For PbI2 (single layer), the question is which biaxial strain in its plane gives an ionisation energy of 6.50 eV, within 0.01 eV. Calculations with PBE, run in GPAW 26.7.0, are used to answer it. The data set covers the settings -1, 0, +1 and +2 % and no others.

The first run, at 0 %, gives 6.45 eV. Too low so far. A second point is needed to see the direction, and the run at −1 % gives 6.41 eV. A linear estimate from the last two results puts the target near +1.2 %. We run the closest available setting, +1 %, and obtain 6.50 eV. This meets the target within the tolerance, and the search stops after three runs.

For reference, the runs described in this section are listed below in the order they were performed.

| strain (%) | ionisation energy (eV) |
|---|---|
| 0 | 6.45 |
| −1 | 6.41 |
| 1 | 6.50 |